The aim of this search is to identify, among 15 crystals that contain indium, one whose volume per atom equals 29.987 Å³ to within 0.700 Å³. Each candidate was calculated individually with UPET 0.3.1 at the PET-OMAD-S level.

For all candidates, the mean atomic mass is available beforehand, as listed below.

| candidate | mean atomic mass (u) |
|---|---|
| Ga2In2SbP3 (Amm2) | 73.0 |
| ScInNi2 (Heusler) | 69.3 |
| Ga5InN6 (P-3m1) | 45.6 |
| InCuTe2 (P3m1) | 108.4 |
| In2SbAs (P3m1) | 106.6 |
| Al2In3AsP2N2 (Pm) | 56.3 |
| In5CuSe8 (P-42m) | 90.7 |
| Sc3GaIn2N6 (C2/m) | 43.2 |
| TaInAg2O5 (P4mm) | 65.7 |
| LiInB2C2 (Imm2) | 27.9 |
| Sc8AlInN10 (P2/m) | 32.1 |
| LuInN2 (P3m1) | 79.5 |
| ZnInPS (R3m) | 60.8 |
| AlGaIn2SbAs3 (Cm) | 84.1 |
| InBP2 (R3m) | 46.9 |

Among crystals that contain indium, a higher mean atomic mass has in earlier results mostly gone with a larger volume per atom. The selection of candidates was guided accordingly.

The first calculation, for Ga5InN6, yields a volume per atom of 9.942 Å³.

The value lies below the target. The next candidate, InCuTe2, has a higher mean atomic mass of 108.4 u and yields 29.632 Å³.

Its value matches the target of 29.987 Å³ within the tolerance, so this is the crystal being looked for.